Calculations with PBEsol in VASP 6.6.1 show at which biaxial strain in the (001) plane the density of LuZn (CsCl type) comes to 9.95 g/cm³, within 0.01 g/cm³. The calculations can be done at -2.4, -1.6, -0.8 and 0 % only.

A first run at 0 % gives 9.85 g/cm³.

A value that is too low calls for a change of setting. Since stretching a crystal usually lowers its density, the change went toward -0.8 %. This gave 9.92 g/cm³.

The direction was right, the step too short. A run at -1.6 % goes further and gives 9.99 g/cm³.

Two neighbouring settings, -1.6 % and -0.8 %, bracket the target of 9.95 g/cm³. Their results both fall outside the tolerance. No other settings lie between them. The best is -0.8 %, with 9.92 g/cm³. Interpolating in a straight line gives about -1.14 %.

The table shows the full set of runs in their original order.

| strain (%) | density (g/cm³) |
|---|---|
| 0 | 9.85 |
| -0.8 | 9.92 |
| -1.6 | 9.99 |